The biaxial strain in the (0001) plane at which LiNbNCl (P-6m2) attains a chosen mean nearest-neighbour distance

We ask at which biaxial strain in the (0001) plane the mean nearest-neighbour distance of LiNbNCl (P-6m2) reaches 2.245 Å, within 0.001 Å, and answer this with PBE+D3(BJ) calculations in the unnamed code. Runs are available at 0, +0.8, +1.6 and +2.4 % and at no other settings.

Our first calculation was done at 0 %. It yields 2.238 Å.

The value so far is too low. Since stretching a crystal usually moves its atoms apart, the next run moved to +1.6 %, which gave 2.251 Å.

From a straight line through the last pair of results, the target should be reached near +0.86 %. The nearest setting available to us is +0.8 %, and it yields 2.245 Å.

This is within the tolerance of the target value, so the search ends here after three runs.